The target is a density of 4.450 g/cm³, with a tolerance of 0.300 g/cm³. There are 11 crystals that contain nitrogen to choose from. We calculate them one at a time, with PBE in the unnamed code.

The table below lists the mean atomic mass of every candidate. These values are already known.

| candidate | structure | mean atomic mass (u) |
|---|---|---|
| AlIn2SbN4 | I-4 | 54.30 |
| HfNb5N6 | P-31m | 60.59 |
| W2MoN3 | P3m1 | 84.28 |
| AlIn2N3 | Cm | 49.77 |
| SiGe2Sn3N8 | Cm | 45.82 |
| MgGeN2 | Pna2_1 | 31.24 |
| Si2GeSn3N8 | Pm | 42.64 |
| HfTi4Nb2N7 | R3m | 46.70 |
| YScGa2N4 | Cm | 41.17 |
| Zr2HfNb2N5 | R3m | 61.68 |
| ZrW5N6 | P-31m | 91.21 |

The mean atomic mass is a good guide here. For crystals that contain nitrogen, earlier results show that a higher mean atomic mass mostly means a higher density. We choose candidates with this in mind.

The first candidate is W2MoN3. Its density comes out as 11.804 g/cm³.

The result is above what we want. We turn to YScGa2N4, which has a lower mean atomic mass of 41.17 u. Its calculation gives 5.774 g/cm³.

A linear estimate from the last two results places the target near a mean atomic mass of 31.70 u. The closest remaining candidate is MgGeN2, at 31.24 u, giving 4.289 g/cm³.

This is the crystal we were looking for. The search stops here.